## HfCo2Si2 (I4/mmm): choice of biaxial strain in the (001) plane for a target density

Question: which biaxial strain in the (001) plane brings the density of HfCo2Si2 (I4/mmm) to 8.93 g/cm³, within 0.02 g/cm³? Method: MACE-MPA-0 in MACE 0.3.16. The settings that can be computed are -4.5, -3, -1.5 and 0 %.

Starting at 0 % gives a value of 8.68 g/cm³. The last result was too low. The choice of the next setting follows from the fact that stretching a crystal usually lowers its density. That setting is −1.5 %. It yields 8.80 g/cm³. The next setting comes from a straight line through the last two runs, which gives about −3.1 %. The nearest available choice is −3 %. The run there gives 8.93 g/cm³. That meets the target. The answer is −3 %, with 8.93 g/cm³.